## How the strain along [110] under uniaxial stress is chosen to give YSc2InN4 (I4/mmm) a wanted band gap

The task is to find the strain along [110] under uniaxial stress at which YSc2InN4 (I4/mmm) has a band gap of 0.629 eV, within 0.006 eV. For this, calculations are made with PBEsol in FLEUR MaX-R8.1. The crystal structures used here had been relaxed beforehand with a different method, PBE. Runs are restricted to a fixed set of settings, namely -2.4, -1.6, -0.8 and 0 %.

To begin with, a calculation is made at 0 %. It gives 0.640 eV.
The search was started at an extreme setting, and the result came out too high. Only one direction is left open. With -0.8 %, the next run yields 0.611 eV.
No available setting gives a result within the tolerance. The target, 0.629 eV, falls between the results of -0.8 % and 0 %, which are adjacent settings. Of these, 0 % comes closest, with 0.640 eV. If a straight line is drawn between the two results, it meets the target at roughly -0.30 %.